ScAlInN3 (P3m1): minimum direct gap against strain along [0001] under uniaxial stress

For ScAlInN3 (P3m1), the minimum direct gap depends on the strain along [0001] under uniaxial stress. This search finds the strain along [0001] under uniaxial stress that gives a minimum direct gap of 2.18 eV, within 0.01 eV. The calculations are done with PBEsol in VASP. Calculations are restricted to the settings 0, +1, +2 and +3 %.

At +1 %, the first run gives 2.10 eV.

Since the value is too low, the setting has to change. Which way to change it is unknown after one run. The run at 0 % gives 2.18 eV. The result matches the target of 2.18 eV within the tolerance. No further runs are needed.